**Selection of films that contain selenium by minimum direct gap**

The search seeks, among 10 films that contain selenium, one with a minimum direct gap of 1.50 eV to within 0.06 eV, calculating each candidate in turn with PBE in the unnamed plane-wave code. The table lists the mean nearest-neighbour distance of each candidate as obtained in earlier calculations.

\begin{tabular}{lrrr}
\hline
candidate & crystal structure & film & mean nearest-neighbour distance (Å) \\
\hline
La4Se3N2(100) & Pnnm & 7.2 Å & 2.57 \\
Bi2Sb2Te5Se(010) & Cm & 6.4 Å & 2.83 \\
Cd2Hg2Te3Se(11-20) & R3m & 4.6 Å & 2.73 \\
MgSe(110) & rock salt & 7.8 Å & 2.58 \\
LuYSe2F2(11-20) & R-3m & 8.1 Å & 2.45 \\
Mg2Hg2SeS3(11-20) & R3m & 8.4 Å & 2.46 \\
Mg2Zn3SnSe3S3(10-10) & P31m & 18.1 Å & 2.45 \\
Sc2GeTe3Se(100) & Imm2 & 11.6 Å & 2.70 \\
Cd5Se2S3(010) & Cm & 6.4 Å & 2.53 \\
Mg4TeSe3(11-20) & R3m & 4.3 Å & 2.54 \\
\hline
\end{tabular}

Earlier results for films that contain selenium show that those with a larger mean nearest-neighbour distance mostly have a smaller minimum direct gap, which guides the choice of candidates.

1. Starting with Mg4TeSe3(11-20), the result is 3.02 eV.
2. Too high, so the search turns to a larger mean nearest-neighbour distance, choosing Bi2Sb2Te5Se(010) (2.83 Å), which gives 0.59 eV.
3. From the last two results, a linear estimate gives a mean nearest-neighbour distance of about 2.72 Å. The closest candidate left is Cd2Hg2Te3Se(11-20) (2.73 Å), which gives 1.48 eV.

This crystal meets the criterion, and the search concludes after three runs.